### Finding the biaxial strain in its plane that gives PbIF (single layer) a target ionisation energy

We ask at which biaxial strain in its plane the ionisation energy of PbIF (single layer) reaches 6.46 eV, within 0.01 eV. We answer this with vdW-DF-cx calculations in SIESTA. Calculations are available only at -1.5, -0.75, 0, +0.75 and +1.5 %.

Our first run uses 0 % and returns 6.51 eV. The first value is too high. To learn which way to move, we run at +0.75 %. This gives 6.55 eV. A linear estimate from the last two runs points to about -0.94 %. We run the closest available setting, -0.75 %. This yields 6.46 eV. It matches 6.46 eV within the tolerance. The search ends after three runs.

The following table records each run in the sequence in which it was carried out.

| strain (%) | ionisation energy (eV) |
|---|---|
| 0 | 6.51 |
| 0.75 | 6.55 |
| -0.75 | 6.46 |